At which share of Hf replaced by Mn does the lattice parameter a of HfN (rock salt) come to 4.497 Å, within 0.001 Å? Calculations with PBEsol, run in the unnamed plane-wave code, are used to settle this. No runs can be made between the listed settings, which are 0, 3.7, 6.25 and 12.5 %.

The initial run is made at 6.25 % and returns 4.494 Å. The value lies below the target. Since one run alone does not reveal the direction, a second run is made at 3.7 %, which gives 4.497 Å. With this, the target of 4.497 Å is met within the tolerance, and no further runs are needed.